Finding the strain along [010] under uniaxial stress that gives PtSi (Pnma) a chosen volume per atom

At which strain along [010] under uniaxial stress does the volume per atom of PtSi (Pnma) come to 15.18 Å³? The tolerance is 0.01 Å³. To answer this, I ran MACE-MPA-0 calculations in MACE 0.3.16. The calculations can only be done at -1, 0, +1 and +2 %.

At +1 %, the first run gives 15.22 Å³.

So far the result is too high. Since stretching a crystal usually gives it more volume, the next setting should be 0 %. The run with 0 % gives 15.18 Å³. The target is met at 0 %. The value there is 15.18 Å³. The whole search used two runs.